**The maximum zone-centre phonon frequency without LO shift we want: a search through crystals of space group Pm-3m**

The task is to find, among 13 crystals of space group Pm-3m, one whose maximum zone-centre phonon frequency without LO shift is 534 cm⁻¹, within 20 cm⁻¹. I calculate candidates one by one with PET-OMat-S in UPET.

From earlier calculations, the candidates have the following values of bulk modulus.

```
candidate,bulk modulus (GPa)
NbV3C4,271.41
Sc4CN3,179.85
Ti3NbN4,269.54
ZnRu3N,238.52
Mg3ZnSe4,58.18
ZrHf3N4,251.70
YSc3N,70.31
ZnCo3N,188.66
MgSn3S4,60.21
Hf3VN4,255.72
Sc3InN,104.49
Hf3NbC4,244.65
La4Se3S,67.35
```

I let earlier results for crystals of space group Pm-3m guide the choice. In those, the maximum zone-centre phonon frequency without LO shift is mostly higher where the bulk modulus is higher.

MgSn3S4 goes first, at 135 cm⁻¹. The result falls short, so a crystal with a higher bulk modulus comes next. For Hf3VN4 (255.72 GPa) I get 529 cm⁻¹. This meets the target 534 cm⁻¹ within the tolerance, and the search ends with this crystal.